# Setting the volume per atom of LuAu (CsCl type) by means of biaxial strain in the (001) plane

At which biaxial strain in the (001) plane does the volume per atom of LuAu (CsCl type) come to 21.8 Å³, within 0.1 Å³? The search answers this with PBE+D3(BJ) calculations in VASP. Calculations are available only at -1.5, 0, +1.5 and +3 %.

The starting point is 0 %. There the value is 21.3 Å³.

A result that is too low calls for a change of setting. The change is chosen because stretching a crystal usually gives it more volume. +1.5 % is taken next. It yields 21.6 Å³.

The straight line through the last two points gives +2.5 %. The nearest possible setting is +3 %. There the value is 21.9 Å³.

The result matches the target of 21.8 Å³ within the tolerance. No further run is needed.